For GaAs (zinc blende), the task is to find the biaxial strain in the (001) plane at which the minimum direct gap equals 1.13 eV to within 0.01 eV. The runs below are r2SCAN+D3(BJ) calculations done in GPAW 26.7.0. Keep in mind that the settings are fixed in advance. Only -3, -2, -1 and 0 % can be used.

At 0 %, the first run gives a value of 1.08 eV. The first run was made at an extreme setting, and the result was below the target. This leaves settings on one side only. We therefore try -1 % next and obtain 1.13 eV. Since this is close enough to 1.13 eV, the search is complete.